The question is which of 11 crystals that contain beryllium has a band gap of 8.22 eV, to within 0.30 eV. The band gap is calculated for one candidate at a time with LDA in ABINIT 10.8.3.

The table below gives the mean nearest-neighbour distance of every candidate, taken from earlier calculations.

| candidate | structure | mean nearest-neighbour distance (Å) |
|---|---|---|
| BeCu | CsCl type | 2.28 |
| BePd2 | I4/mmm | 2.37 |
| MgBeSe2 | P3m1 | 2.29 |
| ZnBe2Cu3 | P-3m1 | 2.31 |
| BeO | rock salt | 1.79 |
| BeS | zinc blende | 2.08 |
| LiBeSb | P4/nmm | 2.60 |
| LiBeAs | P4/nmm | 2.39 |
| LiBeP | P4/nmm | 2.30 |
| BeO | wurtzite | 1.63 |
| Be2HgS3 | P3m1 | 2.13 |

For crystals that contain beryllium, earlier data show a smaller band gap mostly accompanying a larger mean nearest-neighbour distance. That trend informs which candidate comes next.

A first run on BeS returns a band gap of 2.83 eV. As the result is below the target, the next candidate should have a smaller mean nearest-neighbour distance. BeO (wurtzite), at 1.63 Å, comes out at 8.04 eV. This is the crystal we were looking for, so the search stops here.